Problem: at which biaxial strain in the (001) plane does the strain normal to the plane of AlAs (rock salt) reach 1.22 %, within 0.20 %? We answer this with calculations using PBE in CP2K. Only the settings -3, -1.5, +1.5 and +3 % are available for the calculations.

Start with a run at +3 %. This gives -1.34 %.

Physics helps here: a crystal that is stretched in a plane usually gets thinner across it. The current value is too low. So we move to -1.5 %. Its result is 0.73 %.

From the last two points, a straight line predicts the target at roughly -2.6 %. We choose -3 %, which is closest. The result is 1.65 %.

Look at the neighbouring settings -3 % and -1.5 %. Their results bracket 1.22 %. Both miss the tolerance. The best available choice is -3 %, at 1.65 %. Interpolating linearly gives an estimate of about -2.3 %.

Here are all the runs in a single table. The rows follow the sequence of the work.

| strain (%) | normal strain (%) |
|---|---|
| 3 | -1.34 |
| -1.5 | 0.73 |
| -3 | 1.65 |